### Finding the biaxial strain in the (11-20) plane at which BaGaGeH (P3m1) reaches a chosen maximum zone-centre phonon frequency without LO shift

The task in this exercise is to find the biaxial strain in the (11-20) plane that brings the maximum zone-centre phonon frequency without LO shift of BaGaGeH (P3m1) to 1135.6 cm⁻¹, to within 4.0 cm⁻¹, using r2SCAN as implemented in GPAW. Calculations are available only at the following settings: 0, +1.5, +3 and +4.5 %.

A first calculation at 0 % returns 1188.5 cm⁻¹. Our first choice was an extreme setting, and it produced a value that is too high. Only one side of the range is left to search. Running +3 % gives 1137.2 cm⁻¹. Here the result meets the target within the tolerance, and the search is complete after two runs.